We look for the biaxial strain in its plane at which BiSbTe2Se (single layer) has a minimum direct gap of 1.058 eV. A deviation of up to 0.010 eV is accepted. The calculations use PBEsol in FLEUR MaX-R8.1. Calculations are available only at -3, -1.5, 0, +1.5 and +3 %.

The first setting tried is 0 %. The calculation gives 1.025 eV.

The result is below the target. A single run gives no direction. So a second run follows at −1.5 %, and it gives 1.082 eV. The search ends without a match. The target 1.058 eV falls between the results of the neighbouring settings −1.5 % and 0 %. Neither lies within the tolerance. The best of the two is −1.5 %, at 1.082 eV. Interpolating linearly, the target would be reached near −0.9 %.